**Locating a target effective hole mass among crystals with the wurtzite structure**

The search covers 8 crystals with the wurtzite structure, with an effective hole mass of 0.259 mₑ, within 0.030 mₑ, as the aim. One candidate at a time is calculated with r2SCAN in GPAW 26.7.0. The crystal structures had been relaxed beforehand with PBEsol.

The following table gives, for each candidate, the minimum direct gap obtained in earlier calculations.

| candidate | minimum direct gap (eV) |
|---|---|
| AlN | 4.9 |
| CdSe | 1.1 |
| MgO | 4.2 |
| ZnO | 1.2 |
| GaN | 2.5 |
| CdS | 1.7 |
| BeO | 8.5 |
| CdTe | 1.3 |

Since earlier results for crystals with the wurtzite structure mostly pair a larger minimum direct gap with a larger effective hole mass, the search is steered accordingly. The first candidate is CdS, with an effective hole mass of 0.403 mₑ. Since the result lies above the target, the next candidate should have a smaller minimum direct gap. The choice is CdSe (1.1 eV), giving 0.271 mₑ. This is the crystal in question, and no further candidates need be examined.